For Al4SbAs2P (Pmm2), runs with r2SCAN in VASP 6.6.1 search for the biaxial strain in the (001) plane that brings the mean nearest-neighbour distance to 2.4604 Å, within 0.0010 Å. Runs are possible only at 0, +1, +2 and +3 %.

First run: 0 %, giving 2.4449 Å. So far the result is too low. Because stretching a crystal usually moves its atoms apart, the search turns to +1 %. The run there gives 2.4530 Å. A straight line through the last two runs reaches the target at about +1.9 %. The nearest available setting, +2 %, gives 2.4608 Å. This falls within the tolerance, so the search for 2.4604 Å ends with three runs.

Run log, in chronological order:

| strain (%) | mean nearest-neighbour distance (Å) |
|---|---|
| 0 | 2.4449 |
| 1 | 2.4530 |
| 2 | 2.4608 |